Worked exercise: searching crystals of space group R3m for a given longitudinal speed of sound

Among 10 crystals of space group R3m, one with a longitudinal speed of sound of 3.3 km/s, within 0.1 km/s, is to be found. Candidates are calculated one by one with PET-OMat-S+D3(BJ) in UPET.

Before the search, we gather the mean nearest-neighbour distance of each candidate from earlier calculations into a table.

| candidate | mean nearest-neighbour distance (Å) |
|---|---|
| Ga4In3Sb7 | 2.694 |
| HgCdTe2 | 2.830 |
| Ga4In3P7 | 2.395 |
| Mg2AsI | 2.603 |
| Cd2TeSe | 2.696 |
| Al2PN | 2.022 |
| Al4As3P | 2.417 |
| HgCdSe2 | 2.661 |
| LiAgCl2 | 2.377 |
| Ga4In3As7 | 2.499 |

Since earlier results for crystals of space group R3m show the longitudinal speed of sound mostly falling as the mean nearest-neighbour distance rises, we choose candidates with this in mind.

For the first candidate, Ga4In3P7, we obtain a longitudinal speed of sound of 5.3 km/s. This is too high, so we turn to a crystal with a larger mean nearest-neighbour distance: HgCdSe2, with 2.661 Å. It gives 3.1 km/s. A straight line through the last two results puts the target at a mean nearest-neighbour distance of about 2.637 Å. Of the remaining crystals, Mg2AsI comes nearest (2.603 Å), and it gives 3.3 km/s. The result fits the target of 3.3 km/s, so this is the crystal we wanted. In all, the search took three runs.